### The band gap of crystals of three elements: locating a chosen value

One at a time, 12 crystals of three elements are calculated with revPBE in ABINIT until one shows a band gap of 2.98 eV, within 0.20 eV. The structures used here had been relaxed beforehand with r2SCAN.

For every candidate the mean atomic mass is already known, as listed below.

```
candidate         structure  mean atomic mass (u)
TlBiS2                 R-3m                119.37
LuNbO4             I4_1/amd                 55.31
CsSnBr3    cubic perovskite                 98.27
Hf3Ti3C4               P3m1                 72.71
MgZrO3                   Cm                 32.71
Hf3SnO8               P-4m2                 65.18
Ga3Sb2As               Imm2                 87.94
Si2GeO6                C222                 24.98
BaPbO3                 Imma                 78.51
NaBiS2                 R-3m                 74.02
Si5GePb2                 Cm                 78.43
Hf3Ta3C4               P3m1                112.64
```

Earlier results for crystals of three elements show that those with a higher mean atomic mass mostly have a smaller band gap, which guides the choice among these candidates. To begin with, TlBiS2 is calculated and yields 0.55 eV. Since the result is too low, the next candidate has a lower mean atomic mass. This is BaPbO3, at 78.51 u, and it gives 0.24 eV. The result for BaPbO3 went the wrong way, which shows that the mean atomic mass is not the only thing that counts. The search continues from here. With the result below the target, Si2GeO6 is chosen for its lower mean atomic mass of 24.98 u. It gives 4.94 eV. Taking a straight line through the last two results, a mean atomic mass of about 47.30 u should meet the target. This makes LuNbO4, at 55.31 u, the next choice, and it gives 4.12 eV. Too high a result calls for a higher mean atomic mass, and Hf3Ti3C4, with 72.71 u, gives 0.00 eV. A straight line through the last two results puts the target at a mean atomic mass of about 60.12 u. Of those left, Hf3SnO8 comes nearest (65.18 u), and it gives 2.79 eV. Since this is within the tolerance of the target value, this crystal is the one that was looked for, found after six runs.